**A band gap target and a screen of crystals that contain bismuth**

Which of these 9 crystals that contain bismuth has a band gap of 1.719 eV, give or take 0.090 eV? One candidate at a time, G0W0@PBE calculations in VASP answer that. All calculations start from structures already relaxed with PBEsol. The table lists the known mean atomic mass for each candidate.

```
candidate,structure,mean atomic mass (u)
MgTiBi2S6,R3,68.25
KTi2BiO6,P4/mmm,43.98
ZrCoBi,half-Heusler,119.71
TiCoBi,half-Heusler,105.26
ScAlBi2O6,R3m,58.59
NaBiTeSe,R3m,109.64
K3Bi,Fm-3m,81.57
LiHfTiBiO6,R3,53.83
NaLiBi2O6,R32,54.39
```

Earlier results for crystals that contain bismuth show that those with a higher mean atomic mass mostly have a smaller band gap, which helps guide the choice. I began with ScAlBi2O6 and got a band gap of 3.377 eV. That is too high, so a crystal with a higher mean atomic mass comes next: TiCoBi, whose mean atomic mass is 105.26 u. It gives 1.274 eV. That is too low, so a crystal with a lower mean atomic mass comes next: K3Bi, whose mean atomic mass is 81.57 u. It gives 0.770 eV. That moved away from the target for K3Bi, so the rule based on mean atomic mass clearly has limits. With the last result too low, MgTiBi2S6 follows (mean atomic mass 68.25 u, which is lower), and it gives 1.742 eV. This crystal matches 1.719 eV within tolerance, which ends the search.